The task was to determine at which biaxial strain in the (010) plane HfAl2PbO6 (Imm2) has a mean nearest-neighbour distance of 1.980 Å to within 0.001 Å. I answered it with PBE runs in VASP. My runs are restricted to a fixed set of settings, namely -3, -2, -1 and 0 %.

At −3 %, the first result was 1.956 Å.

So far the result is too low. It is known that stretching a crystal usually moves its atoms apart. On that basis I continued with −2 %, which gave 1.963 Å.

A straight line through the last two runs reaches the target at about +0.4 %. The nearest available setting is 0 %, which gave 1.980 Å.

The result lies within the tolerance of the target, so no further runs are needed.

All of the runs above are summarized in the following table, in chronological order.

```
strain (%)  mean nearest-neighbour distance (Å)
−3                                        1.956
−2                                        1.963
0                                         1.980
```